## Target density for BC2N (P222_1): a search over biaxial strain in the (010) plane

Question: what biaxial strain in the (010) plane gives BC2N (P222_1) a density of 3.47 g/cm³, within 0.01 g/cm³? The runs below use PBE as implemented in the unnamed plane-wave code. I can run calculations only at the following settings: -2.4, -1.6, -0.8 and 0 %.

Run one, at 0 %: 3.42 g/cm³. Result so far: too low. It is known that stretching a crystal usually lowers its density, which points to -0.8 %. That run gives 3.47 g/cm³. The value is close enough to 3.47 g/cm³, so I end the search after two runs.